Using r2SCAN in VASP, we search for the biaxial strain in the (001) plane at which the in-plane stress of HfTi2TaO8 (Pmmm) comes to -2.644 GPa, allowing a deviation of 0.600 GPa. The setting must come from the list -1, -0.5, +0.5 and +1 %, as these are the only values at which a run is possible.

A first calculation at +0.5 % returns 2.842 GPa.

The value so far is too high. Since more stretching needs more tensile stress, the next run moves to -0.5 %, which gives -3.053 GPa.

This lies within the tolerance, and the search ends after two runs.

Interpolating between the runs, we expect exactly -2.644 GPa at about -0.431 %.